## How the shear strain between [110] and [001] can be chosen to give FeNiPt2 (P4/mmm) a required mean nearest-neighbour distance

This section shows how the shear strain between [110] and [001] needed for a mean nearest-neighbour distance of 2.5972 Å in FeNiPt2 (P4/mmm) can be found by calculation. We accept a deviation of 0.0040 Å and use LDA in VASP. It should be kept in mind that runs are possible at 0, +2.25, +4.5 and +6.75 % and at no other settings.

Our starting point is 0 %, which gives 2.6106 Å. Since the first run sat at the edge of the available settings and its value was too high, the remaining settings all lie on one side. Of these, +4.5 % is tried next and gives 2.5693 Å. A straight line through the last two results reaches the target at about +1.5 %. The nearest available setting is +2.25 %, which gives 2.5899 Å. The results for 0 % and +2.25 % bracket the target of 2.5972 Å, and there is no setting between them. Neither result lies within the tolerance. The best we can report is +2.25 %, which gives 2.5899 Å, together with a linear estimate of about +1.5 % for the setting that would meet the target.